Effect of share of Ga replaced by In on the ionisation energy of GaTe (single layer), with a target value in view

The aim is to find the share of Ga replaced by In at which GaTe (single layer) has an ionisation energy of 5.488 eV, to within 0.003 eV. I use PBEsol in GPAW. Available settings: 0, 33.3, 50, 83.3 and 100 %. Calculations at other settings are not possible.

The first run, at 50 %, gives 5.437 eV.

This is too low. A single run does not tell me the direction, so I add a run at 0 % and get 5.355 eV.

A straight line through the last two runs reaches the target at about 81 %. The nearest available setting is 83.3 %, which gives 5.481 eV.

That moved toward the target without reaching it. The next run is further on, at 100 %, and gives 5.488 eV.

This meets the target within the tolerance, which ends the search after four runs.